## Dependence of the mean nearest-neighbour distance of SiSe2 (I-42d) on the thickness of a film with (110) faces

The aim is to find the thickness of a film with (110) faces at which the mean nearest-neighbour distance of SiSe2 (I-42d) reaches 2.258 Å, within 0.003 Å. Calculations with PBE in VASP are used to answer this. Calculations are available only at the settings 6, 8, 10 and 12.1 Å.

The search begins at 8 Å, where the result is 2.230 Å.

This is too low. A single run does not show which way the setting should move, so a second run is made at 12.1 Å. It gives 2.257 Å. That result is within the tolerance, and the search is complete after two runs.